The question addressed here was at which biaxial strain in the (0001) plane the density of states near the Fermi level of FeNiPt (P3m1) would equal 0.972 states/eV per atom to within 0.005 states/eV per atom. It was answered with PBEsol calculations in VASP. The grid of settings comprised 0, +1, +2 and +3 % only.

The search began at 0 %, where the value was 0.862 states/eV per atom.

A value that was too low came from the first run, which used an extreme setting. The remaining settings all lay on one side, so +2 % was taken next, with a result of 0.930 states/eV per atom.

A linear estimate from the last two runs placed the target near +3.2 %, so the next run was made at +3 %, the closest available setting. It gave 0.971 states/eV per atom.

This lay close enough to the target of 0.972 states/eV per atom, and the search stopped after three runs.

Each calculation reported in this section appears in the table below, in the order in which it was run.

| strain (%) | DOS within 0.2 eV of the Fermi level (states/eV per atom) |
|---|---|
| 0 | 0.862 |
| 2 | 0.930 |
| 3 | 0.971 |